The target is an in-plane stress of −8.1 GPa for CaTiO3 (I4/mcm), with a tolerance of 0.7 GPa, and the setting to be varied is the biaxial strain in the (001) plane. The calculations are done with PBE in VASP. The calculations are possible at the settings -2.4, -1.2, +1.2 and +2.4 % and at no others.

As a starting point, a run at −1.2 % yields −3.8 GPa.

More stretching needs more tensile stress, as is known from physics. With the current value too high, this fixes the side on which the next setting lies, and −2.4 % was therefore run. Its result was −7.9 GPa.

The value now agrees with the target of −8.1 GPa within the tolerance, and the search is complete after two runs.